### InCu3O2 (R-3m): finding the pressure that gives the wanted mean nearest-neighbour distance

The task: find the pressure at which InCu3O2 (R-3m) has a mean nearest-neighbour distance of 1.919 Å, within 0.002 Å. We use PET-OMAD-S in UPET for each run. The calculations can be done at 0, 2.5, 5, 7.5 and 10 GPa. No other settings are available.

The first try is at 7.5 GPa, and it gives 1.910 Å.

The last value was too low. Since pressure usually brings the atoms closer together, the right move is toward 2.5 GPa. The result there is 1.929 Å.

A straight line through the last two runs reaches the target at about 5.1 GPa. The nearest available setting is 5 GPa. It gives 1.918 Å.

The search ends here, after three runs, since this result meets the target within the tolerance.